We are looking among 9 crystals of space group C222 for one with an effective hole mass of 1.961 mₑ, to within 0.070 mₑ. Each candidate is calculated separately with PBEsol in the unnamed code. The table below lists the band gap of each candidate, taken from earlier calculations.

| candidate | band gap (eV) |
|---|---|
| AlGa5P6 | 1.47 |
| Mn2TeSe | 0.84 |
| Al5InAs6 | 1.36 |
| TiSi2O6 | 4.25 |
| Si3Sn9O16 | 1.09 |
| TiC2O6 | 2.78 |
| AlGa2In3P6 | 1.15 |
| MgZnHgTe3 | 0.71 |
| Ge3Sn9O16 | 1.34 |

Earlier results tell us that for crystals of space group C222, the effective hole mass is mostly larger when the band gap is larger. That guides the choice here. First up is AlGa5P6, with a result of 0.228 mₑ. Too low. The next candidate is TiSi2O6, with a larger band gap of 4.25 eV, and it gives 2.142 mₑ. To bring the value down we choose a smaller band gap: TiC2O6 has 2.78 eV and gives 1.976 mₑ. This is within the tolerance, so the search ends with this crystal after three runs.